We have 11 crystals of space group Cc. We want one with an effective hole mass of 0.340 mₑ, give or take 0.030 mₑ. Each candidate is calculated in turn with PBEsol in VASP. The following table lists the band gap of the candidates. All values come from earlier calculations.

| candidate | band gap (eV) |
|---|---|
| In2S3 | 1.6 |
| SrGa2O4 | 2.9 |
| Cu2SiSe3 | 0.3 |
| BeCd2Se3 | 1.3 |
| AlGaInAs2P | 0.9 |
| Cd4SnS6 | 1.1 |
| AlTlAsP | 0.4 |
| MgInSiN3 | 2.0 |
| ThPbI5Br | 2.3 |
| Al2InN3 | 2.0 |
| GaBTeO2 | 1.0 |

Among crystals of space group Cc, a larger band gap mostly goes with a larger effective hole mass. Earlier results show this. It guides which candidate to try next.

Starting with Al2InN3, we obtain 0.708 mₑ. Too high. The next choice is BeCd2Se3, whose band gap is smaller, at 1.3 eV. Its result is 0.327 mₑ. This is the crystal we were looking for. Its result matches the target, 0.340 mₑ.